This workflow searches 14 crystals of three elements for a Debye temperature of 190 K, accepting results within 20 K. Each candidate is calculated in turn with PET-OMAD-S in UPET 0.3.1. Below, the candidates are listed together with their mean atomic mass, which is known beforehand.

```
candidate  structure  mean atomic mass (u)
CuAgSn        I4/mmm                 96.71
ZnCd2Te3          Pm                112.17
TaV5N6         P-62m                 43.31
Ga3InP4        P-43m                 55.99
GaAlAs2         P3m1                 61.64
ZrV3C4         Pm-3m                 36.51
Ni2SiGe3       Pn-3m                 60.56
Al3SbAs2        P3m1                 58.76
Pt4Si3Ge      Pmc2_1                117.15
ScInN2         P-3m1                 46.95
ZrTiSi2       Pmn2_1                 48.82
Al2CoCu      Heusler                 44.11
TaNbN2          Pmm2                 75.47
In5As2P3         R3m                 81.69
```

The choice of candidate is guided by earlier results for crystals of three elements: in these, the mean atomic mass and Debye temperature mostly move in opposite directions, so a higher mean atomic mass points to a lower Debye temperature.

1. First, ZrV3C4 is calculated, giving 807 K.
2. As the value exceeds the target, a crystal with a higher mean atomic mass is chosen next. This is ZnCd2Te3, at 112.17 u, and the result is 177 K.

This crystal meets the target of 190 K, which concludes the search after two runs.